For TiAlMo6 (Pm-3), we looked for the strain along [111] under uniaxial stress at which the volume per atom was 16.147 Å³, give or take 0.010 Å³. We ran RPBE in SIESTA 5.4.2 at one setting after another. We restricted ourselves to -3, -1.5, 0, +1.5 and +3 %, because no calculations could be carried out at any other setting.

We began with a run at 0 %, which gave 15.983 Å³. We were too low at this stage. Since stretching a crystal usually gives it more volume, we moved to +3 %, on the side that should correct this. That run gave 16.140 Å³. That was close enough, and the search ended here.